This search goes through 9 crystals that contain tungsten looking for a degree of spin polarisation near the Fermi level of 85.6 % (tolerance 2.0 %). Each candidate is calculated on its own, using r2SCAN in the unnamed code.

Known mean atomic mass values for the candidates:

| candidate | structure | mean atomic mass (u) |
|---|---|---|
| VWO5 | Amm2 | 45.0 |
| CoW | CsCl type | 121.4 |
| TiCuAgW | P4mm | 100.8 |
| Ti2TaW | F-43m | 115.1 |
| CoW7 | C2/m | 168.2 |
| Co2W | CdI2 type | 100.6 |
| Ta2MnCrW2 | C2/m | 139.4 |
| Sr2WMoO6 | Fm-3m | 55.1 |
| Co4W | I4/m | 83.9 |

The choice is guided by earlier results for crystals that contain tungsten, where a higher mean atomic mass mostly came with a lower degree of spin polarisation near the Fermi level. The first run is Sr2WMoO6, giving 49.4 %. Below target. Next is VWO5, with a lower mean atomic mass (45.0 u). Result: 85.5 %. Good enough. VWO5 comes out at 85.5 %, so we stop here after two runs.